For GaAs (zinc blende), the strain along [110] under uniaxial stress is sought at which the mean nearest-neighbour distance equals 2.483 Å to within 0.001 Å. The runs were made in UPET 0.3.1 with PET-OMat-S. For this question, results can be obtained at -1.5, -1, -0.5 and 0 % only.

A first run was made at 0 %, giving 2.492 Å. With the value so far being too high, the search is moved towards -0.5 %, because stretching a crystal usually moves its atoms apart. This run gives 2.488 Å. A linear estimate from the last two runs places the target near -1.12 %. The closest available setting is -1 %, where 2.483 Å was obtained. The value is accepted, since it falls within the tolerance of the target. The search ends after three runs.